## Targeting a given maximum zone-centre phonon frequency without LO shift within crystals with the rock-salt structure

The search covers 14 crystals with the rock-salt structure, with the aim of finding a maximum zone-centre phonon frequency without LO shift of 301.27 cm⁻¹ (tolerance 10.00 cm⁻¹). Candidates were calculated one after another with LDA in CP2K. The candidates and their bulk moduli, as obtained in earlier calculations, are as follows.

| candidate | bulk modulus (GPa) |
|---|---|
| ScN | 220.54 |
| PbTe | 49.00 |
| LaSe | 83.60 |
| SbTe | 58.85 |
| LaS | 96.81 |
| AlAs | 91.64 |
| ScS | 123.76 |
| CdTe | 61.47 |
| ScP | 110.90 |
| InAs | 75.81 |
| LaTe | 67.31 |
| ScTe | 76.31 |
| TiN | 325.43 |
| ZrS | 160.14 |

The choice of candidates relied on earlier results for crystals with the rock-salt structure, in which the maximum zone-centre phonon frequency without LO shift is mostly higher where the bulk modulus is higher. The calculation for PbTe, taken first, yields 25.53 cm⁻¹. The value lies below the target. ScN, whose bulk modulus is higher at 220.54 GPa, was calculated next and gives 315.61 cm⁻¹. The result is too high. The next candidate, ZrS, has a lower bulk modulus (160.14 GPa) and gives 270.54 cm⁻¹. The search ended without a match. From the results obtained and the selection rule, the target crystal is expected to have a bulk modulus between 160.14 GPa and 220.54 GPa, but none of the untried candidates falls in this interval. The closest value was obtained for ScN, at 315.61 cm⁻¹.